At which biaxial strain in the (0001) plane does the volume per atom of Na3LiS4 (P-3m1) reach 20.68 Å³, within 0.08 Å³? I answered this with PBEsol calculations in VASP 6.6.1. Runs are possible at -2.4, -1.2, 0, +1.2 and +2.4 % and at no other settings.

At 0 % the result is 20.24 Å³. The result so far is too low. Since stretching a crystal usually gives it more volume, I moved to +2.4 %, which gives 21.07 Å³.

By a straight line through the two latest results the target lies at about +1.3 %. At +1.2 %, the closest available, I get 20.65 Å³. That is within the tolerance, so the search ends here.